Target: a band gap of 4.6 eV (within 0.1 eV) among 9 crystals of space group Pmc2_1. Candidates are calculated one at a time with r2SCAN+rVV10 using VASP. All crystal structures are those relaxed with PBE+D3(BJ) before the present runs.

The mean atomic mass is already known for each candidate:

```
candidate,mean atomic mass (u)
SO2,21
Sb2SeSI2,101
SeO2,37
BiSbSe2I2,124
Sn2SeS3,69
BiSbTe3,143
Mo2SeS3,61
W2TeS3,99
TeO2,53
```

Among crystals of space group Pmc2_1, a higher mean atomic mass has mostly gone with a smaller band gap in earlier results. The choice of the next candidate relies on this, within crystals of space group Pmc2_1 only. The first candidate is W2TeS3, with a band gap of 0.9 eV. The result falls short of the target. Next is SO2, whose mean atomic mass is lower at 21 u, and it gives 4.5 eV. This matches the target of 4.6 eV within the tolerance, so the crystal is the one looked for.